Among 13 crystals that contain tellurium, we want one whose effective electron mass is 0.15 mₑ, within 0.03 mₑ. The effective electron mass comes from PBE+D3(BJ) calculations in GPAW, one crystal at a time.

We already know the minimum direct gap of every candidate from earlier calculations:

| candidate | minimum direct gap (eV) |
|---|---|
| Al2Ga6TeSe7 (P3m1) | 0.590 |
| Ga8Te3Se3S2 (Cm) | 0.650 |
| WMo3Te2Se3S3 (Pm) | 0.778 |
| P2TeO8 (C2/m) | 1.099 |
| Sc3SbTe3Se3 (Pm) | 0.892 |
| Ga6In6TeSe9S2 (P31m) | 0.571 |
| Mo4Te3Se2S3 (Pm) | 0.906 |
| Ga5In3TeSe7 (Cm) | 0.480 |
| Mo2TeSe2S (P2_1/m) | 1.186 |
| Bi2Te2Se (R3m) | 0.349 |
| In4TeSe2S (Pm) | 0.363 |
| Mo4TeSeS6 (Pm) | 1.091 |
| WMoTe2SeS (Pmn2_1) | 0.735 |

This rule holds for crystals that contain tellurium in earlier results: if the minimum direct gap is larger, the effective electron mass is mostly larger too. It guides the search.

1. The first candidate is Ga6In6TeSe9S2. The calculation gives 0.10 mₑ.
2. The value is below the target. So the next crystal should have a larger minimum direct gap. Ga8Te3Se3S2 has 0.650 eV, and it gives 0.14 mₑ.

This value is close enough to 0.15 mₑ. We have found our crystal.